# Search over strain along [001] under uniaxial stress for a target minimum direct gap in Cd5SeS4 (Imm2)

This section describes a search for the strain along [001] under uniaxial stress that brings the minimum direct gap of Cd5SeS4 (Imm2) to 0.78 eV, within a tolerance of 0.01 eV. All runs used PBEsol in VASP. Runs could be performed only at -2.4, -1.2, 0, +1.2 and +2.4 %.

Starting at +2.4 %, we obtain 0.75 eV. Because the first run was made at an extreme setting and its value came out too low, the search can move in one direction only. With 0 %, the result is 0.81 eV. Fitting a straight line to the last two points gives an estimate of about +1.2 %. The next run is at the nearest available setting, +1.2 %, and gives 0.78 eV. This is within the tolerance, so the search is complete.